A search was made for the pressure that brought the density of TiCo4Ge (P-6m2) to 8.572 g/cm³, within 0.040 g/cm³, using calculations with PBE in the unnamed code. Runs were possible only at the following settings: 0, 5, 10 and 20 GPa.

The search began at 0 GPa, where the result was 8.360 g/cm³. The current value was too low, and because pressure raises the density, the search turned to the side this implied. At 10 GPa the result was 8.768 g/cm³. A straight line through the last two results reached the target at about 5.2 GPa. The nearest available setting was 5 GPa, which gave 8.582 g/cm³. This value satisfied the tolerance set for the target, and the search finished after three runs in total.